Finding the pressure that gives ScAlO3 (R3c) its target minimum optical phonon frequency

This part of the work searches over pressure for ScAlO3 (R3c) until its minimum optical phonon frequency matches 228 cm⁻¹ to within 1 cm⁻¹, using MACE-MPA-0 calculations in MACE. We can carry out the calculations at 0, 2, 4 and 6 GPa, and at no other settings.

The first run, at 0 GPa, gives 225 cm⁻¹. A value that is too low from the very end of the range narrows things down to one side. Our next run therefore used 2 GPa, and it returned 228 cm⁻¹. With that inside the tolerance, we can stop. The search used two runs altogether.